## Lattice parameter a of Si (diamond) as a function of share of Si replaced by C

This search uses MEAM in LAMMPS to find out at which share of Si replaced by C the lattice parameter a of Si (diamond) comes to 5.4168 Å, within 0.0900 Å. The available settings are limited to 0, 12.5, 50 and 100 %.

At 50 %, the first result is 4.3595 Å.

The value is too low so far. One run is not enough to tell which direction helps, so we try 12.5 % next, which gives 5.2015 Å.

Using a straight line through the two latest runs, the estimate is about 3 %. The nearest setting available is 0 %. Result: 5.4271 Å.

This result is within tolerance, and the search is done.